The biaxial strain in the (0001) plane is varied until the mean nearest-neighbour distance of Si3H (P-3m1) equals 1.9202 Å to within 0.0010 Å. Each run is a calculation with LDA in CP2K 2026.2. Calculations are available only at the following settings: -2, -1, 0, +1 and +2 %.

At -2 %, the starting point, the calculation returns 1.8967 Å.

The present value is too low. As stretching a crystal usually moves its atoms apart, the appropriate next setting is -1 %. The calculation at this setting gives 1.9044 Å.

On a linear estimate from the last two runs, the target lies near +1.1 %. The closest setting available is +1 %, and the result there is 1.9203 Å.

The deviation from 1.9202 Å is within the tolerance. The search is therefore complete after three runs.